Finding a given minimum direct gap among crystals of space group C2/c that contain oxygen

To find which of 10 crystals of space group C2/c that contain oxygen comes within 0.200 eV of a minimum direct gap of 3.337 eV, I ran mBJ in VASP 6.6.1 for one candidate at a time. The structures used here were relaxed beforehand with PBE.

Below is the mean atomic mass of each candidate, which is already known.

```
candidate,mean atomic mass (u)
Cu2PbO2,73.3
Ag3PO4,52.3
Li2PbO2,50.6
CO2,14.7
V2O5,26.0
K2CO3,23.0
Ag2PbO2,91.0
Li2HfO3,40.1
K2GeO3,33.1
VAg3O4,54.8
```

For crystals of space group C2/c that contain oxygen, earlier results show a smaller minimum direct gap mostly in those with a higher mean atomic mass. The search follows this.

For CO2, the first candidate, the result is 8.486 eV. That is too high, so the next candidate has a higher mean atomic mass: Ag3PO4, at 52.3 u. It gives 2.182 eV. The linear estimate from the last two results is a mean atomic mass of about 45.4 u. The closest remaining candidate is Li2PbO2, at 50.6 u, giving 3.359 eV. So this crystal is the one that was wanted, and no further candidates need to be checked.